**Selection of a crystal from crystals that contain calcium by its maximum atomic spin moment**

The aim is to find which of 13 crystals that contain calcium has a maximum atomic spin moment of 3.322 μB within 0.100 μB. Calculations with LAK in VASP 6.6.1 treat the candidates one after the other. The crystal structures come from a prior relaxation with PBEsol.

For each candidate, the density of states near the Fermi level is known from earlier calculations, as the following table shows.

```
candidate                  DOS within 0.2 eV of the Fermi level (states/eV per atom)
CaFeO2 (P4/mmm)                                                                 0.27
SrCaRu2O6 (I-42m)                                                               0.26
CaLa2CrO6 (R-3)                                                                 0.51
CaCoO3 (cubic perovskite)                                                       0.54
SrCaScIrO6 (F-43m)                                                              0.25
CaMnFeAs2 (I-4m2)                                                               0.48
CaMnFeBi2 (I-4m2)                                                               0.69
CaMnSn (P4/nmm)                                                                 0.56
SrCaScReO6 (F-43m)                                                              0.47
CaCrMoO6 (P312)                                                                 0.43
Ca2CoAg (P4/mmm)                                                                0.65
CaCoNiAs2 (I-4m2)                                                               0.32
CaMnPb (P4/nmm)                                                                 0.58
```

Among crystals that contain calcium, earlier results indicate that the density of states near the Fermi level and the maximum atomic spin moment mostly rise together, with a higher density of states near the Fermi level pointing to a larger maximum atomic spin moment. This guides the search. The first candidate is CaMnPb, whose maximum atomic spin moment comes out at 4.120 μB. The result lies above the target, which points to CaMnFeAs2 with its lower density of states near the Fermi level of 0.48 states/eV per atom. It yields 3.304 μB. This makes it the crystal sought, and the search stops here.